### Finding the biaxial strain in the (001) plane that gives PtSnS4 (P2/m) the minimum direct gap we want

We want the biaxial strain in the (001) plane at which the minimum direct gap of PtSnS4 (P2/m) reaches 0.838 eV, within 0.010 eV, and we find it with LDA calculations in SIESTA 5.4.2. The geometry comes from another method: we relax each crystal structure with PBE+D3(BJ) before computing anything else. The runs are limited to -2, -1, 0, +1 and +2 %, and nothing in between.

Our first try is at 0 %, and it comes out at 0.960 eV. We need a lower value but can't tell the direction from one run, so we check +2 %. It gives 1.032 eV.

Wrong direction. We go to the other side, to -1 %, and get 0.903 eV. The linear estimate from the last two runs puts the target at about -2.5 %. So we go to -2 %, the nearest setting we have, which gives 0.833 eV. This one lands close enough to 0.838 eV, inside the tolerance, and the search ends.